Which biaxial strain in the (0001) plane gives Zn3CdSeS3 (R3m) the required minimum direct gap

PBE+D3 calculations in GPAW 26.7.0 locate the biaxial strain in the (0001) plane that gives Zn3CdSeS3 (R3m) a minimum direct gap of 1.43 eV, within 0.02 eV. These calculations use structures previously relaxed with PBEsol. We can run calculations only at 0, +1, +2 and +3 %.

A first calculation at 0 % returns 1.55 eV. The search opens at the extreme end of the range, and the result there is too high. That leaves settings on one side only. We run +2 % next and obtain 1.34 eV. A straight line through the last two runs reaches the target at about +1.1 %. The nearest available setting is +1 %, which gives 1.44 eV. This lies within the tolerance around the target of 1.43 eV, so the search stops after three runs.